# Selecting from crystals of space group Pm that contain rhodium by shear modulus

Among 9 crystals of space group Pm that contain rhodium, one with a shear modulus of 87 GPa (tolerance 1 GPa) is sought. Candidates are calculated one after the other with PET-OMat-S in UPET 0.3.1. The table below gives the formation energy of the candidates, as obtained in earlier calculations.

```
candidate    formation energy (eV/atom)
Al4NiCuRhRu                       −0.68
MnRhB2P2                          −0.13
Co6NiRh                            0.04
Mn4RhIr3Si4                       −0.56
RhRu3W2Mo2                         0.04
CoNiRhRu                           0.10
ScCo3Rh3P4                        −0.82
CoRh                               0.07
Co10NiRh5                          0.03
```

For crystals of space group Pm that contain rhodium, previous results indicate that the shear modulus is mostly higher where the formation energy is higher. This trend is used to choose candidates.

The search begins with Al4NiCuRhRu. Its calculated shear modulus is 73 GPa.

To bring the value up, we go to a higher formation energy. The candidate Mn4RhIr3Si4, at −0.56 eV/atom, gives 69 GPa.

The step to Mn4RhIr3Si4 increased the distance to the target. Clearly the formation energy does not account for everything, so we continue. To bring the value up, we go to a higher formation energy. The candidate MnRhB2P2, at −0.13 eV/atom, gives 87 GPa.

The search is complete after three runs, with this crystal as the result.